We determine the isotropic strain at which the pressure of Pb (fcc) reaches -0.6 GPa within 0.2 GPa, using PBEsol calculations in the unnamed plane-wave code. Calculations are available only at the following settings: -3, -2.5, -2, -1.5, -1, -0.5, +0.5, +1, +1.5, +2, +2.5 and +3 %.

An initial run at +3 % gives -3.4 GPa. The current value is too low. Since compressing the lattice raises the pressure, the next run uses -0.5 % and gives 0.7 GPa. A straight line through the last two runs reaches the target at about +0.61 %. The nearest available setting, +0.5 %, gives -0.7 GPa. This lies within the tolerance, and the search ends.